# Finding the strain along [001] under uniaxial stress that gives SiGeO4 (P2_1/c) a chosen minimum direct gap

At which strain along [001] under uniaxial stress does the minimum direct gap of SiGeO4 (P2_1/c) come to 2.67 eV, within 0.01 eV? The following runs with PBE in VASP settle this. The available settings are -1, 0, +1 and +2 %. Calculations at any other setting cannot be requested.

We start at 0 % and obtain 2.65 eV. This is below the target, and one run does not show which way to go, so a second run is made at +2 %. It gives 2.57 eV. The result moved away from the target. A run on the other side, at -1 %, gives 2.70 eV. Since -1 % and 0 % are neighbours and their results enclose 2.67 eV without either being within the tolerance, no available setting satisfies the criterion. The closest result, 2.65 eV, comes from 0 %. A straight line drawn between the two results meets the target at about -0.4 %.